# Finding the share of S replaced by N that gives ScS (rock salt) a wanted density

Question: at what share of S replaced by N is the density of ScS (rock salt) equal to 4.41 g/cm³, within 0.04 g/cm³? Method: LDA calculations with SIESTA. Keep in mind that runs can be done at 0, 25, 50, 75 and 100 % and nowhere in between.

A first run at 100 % gives 4.49 g/cm³. The first result, taken at an end of the range, was too high. That leaves settings on one side only, so we go on with 75 %, which yields 4.28 g/cm³. The target 4.41 g/cm³ falls between the results of the neighbouring settings 75 % and 100 %. Both are outside the tolerance, so no setting succeeds. The nearest is 100 % with 4.49 g/cm³, and a line through both results crosses the target at roughly 90 %.